Here the question was which of 12 crystals of space group P6_3/mmc reaches a maximum zone-centre phonon frequency without LO shift of 223.69 cm⁻¹, to within 30.00 cm⁻¹. The candidates were done one after another with PBE in the unnamed code.

Before starting, we already had the mean atomic mass for all candidates, given in the following table.

| candidate | mean atomic mass (u) |
|---|---|
| TaSnS2 | 91 |
| Ca3BAsO3 | 32 |
| MgSn3 | 95 |
| BaTiO3 | 47 |
| Ti2SnC | 57 |
| MgAg3 | 87 |
| YAlO3 | 33 |
| HfBeSi | 72 |
| La2Ge | 117 |
| InCuO2 | 53 |
| Rb3As | 83 |
| La2Pb | 162 |

Earlier results for crystals of space group P6_3/mmc show that those with a higher mean atomic mass mostly have a lower maximum zone-centre phonon frequency without LO shift. That gives a sensible way to choose which candidate to try.

The first candidate is La2Ge, and its maximum zone-centre phonon frequency without LO shift comes out at 148.15 cm⁻¹. Since the value falls short, the next candidate is MgSn3, whose mean atomic mass of 95 u is lower. The result is 144.75 cm⁻¹. Against expectation, the result for MgSn3 is further from the target. The mean atomic mass is evidently not the whole story, so the search continues. Since the value falls short, the next candidate is MgAg3, whose mean atomic mass of 87 u is lower. The result is 211.47 cm⁻¹. That is close enough to 223.69 cm⁻¹, so the search stops with this crystal.